**The effective hole mass of crystals that contain tungsten: a targeted screening**

The effective hole mass of 9 crystals that contain tungsten is to be calculated with r2SCAN in GPAW 26.7.0, one candidate at a time, until one meets 1.88 mₑ within 0.06 mₑ.

Values of the minimum direct gap from earlier calculations are available for all candidates and appear in the table that follows.

```
candidate  structure  minimum direct gap (eV)
ZnCd2WN4          Pc                    1.903
WPb2TeO8         I-4                    3.034
ZrWO5             Pm                    1.339
WSe3          P4/ncc                    0.703
Mg2CdWSe6       Imm2                    0.535
MgWN2       P6_3/mmc                    1.891
WSnO4           Pnna                    1.365
MgCdWGeO6         R3                    2.074
WPbO4          P2_13                    4.843
```

The choice of candidates was guided by earlier results for crystals that contain tungsten, in which a larger minimum direct gap mostly came with a larger effective hole mass.

The search starts with WPbO4, for which the effective hole mass is 4.21 mₑ.

Since the result lies above the target, we turn to a crystal with a smaller minimum direct gap, namely MgCdWGeO6 (2.074 eV), which yields 1.90 mₑ.

This is the crystal that was sought, and the search ends here.